Calculations with PBE in VASP 6.6.1 are used to determine the pressure at which the lattice parameter b of Y2GaIn2As (Amm2) comes to 4.4672 Å, within a tolerance of 0.0020 Å. Runs can be made at 0, 0.5, 1 and 1.5 GPa, but not at values in between or beyond these.

At 0 GPa, the initial run gives a value of 4.4718 Å.

The result up to this point is too high. It is known that pressure usually shortens the lattice parameters, so the setting has to be shifted accordingly, and with 1 GPa the calculation gives 4.4523 Å.

The target lies between the results at 0 GPa and 1 GPa, so the next run is at 0.5 GPa, between the two. It gives 4.4619 Å.

Although the target of 4.4672 Å lies between the results for 0 GPa and 0.5 GPa, which are neighbours among the available settings, neither result is within the tolerance, so no setting meets the requirement. The nearest is 0 GPa, giving 4.4718 Å. Interpolating linearly between the two suggests that the target would be reached at roughly 0.23 GPa.